To find which of 11 crystals that contain bismuth has a Young's modulus of 113.53 GPa within 4.00 GPa, I calculated the candidates one by one using SevenNet 0.13.0 at the SevenNet-0 level.

I list below the formation energy of the candidates, as known from earlier calculations.

| candidate | formation energy (eV/atom) |
|---|---|
| CaYbMg4Bi4 (C2/m) | -0.53 |
| Sr2NbBiO6 (Amm2) | -2.41 |
| LiScBi2O7 (C2) | -1.53 |
| SrLa3Bi2 (Immm) | -0.69 |
| LiZr2BiO6 (R3) | -2.60 |
| Al4Bi2SbP (P3m1) | -0.09 |
| LaAl2BiO6 (P-3m1) | -2.54 |
| Na6BiSb (P-6m2) | -0.41 |
| Sc2BiSbTe4Se2 (Pm) | -0.76 |
| Li4TaNb2BiO12 (R3) | -2.24 |
| LuY2Bi3O9 (P31m) | -2.36 |

In earlier results for crystals that contain bismuth, those with a higher formation energy mostly had a lower Young's modulus. I relied on this when choosing the next candidate.

A first calculation for SrLa3Bi2 gave 24.03 GPa. This is too low, so I turned to a crystal with a lower formation energy: LaAl2BiO6, whose formation energy is -2.54 eV/atom. It gave 77.03 GPa. With the result too low, a lower formation energy was called for, and LiZr2BiO6 (-2.60 eV/atom) came next, giving 111.92 GPa. That places the crystal within the tolerance, and the search among the candidates ended there.